The goal is an ionisation energy of 6.82 eV for BN (zinc blende), give or take 0.02 eV. The question is what thickness of a film with (110) faces gets there. We use r2SCAN calculations in VASP to find out. Runs were possible at a fixed set of settings only. These were 3.8, 7.6, 11.5 and 15.3 Å.

We start at 11.5 Å. The result is 6.89 eV. The result is above the target. We need a second point to learn the direction. At 15.3 Å, we get 6.91 eV. That step went the wrong way. So we try 7.6 Å, on the other side. It gives 6.81 eV. The target is reached, and the search ends after three runs.

All of these runs are collected in the table below. They appear in the order they were made.

```
thickness (Å)  ionisation energy (eV)
11.5                             6.89
15.3                             6.91
7.6                              6.81
```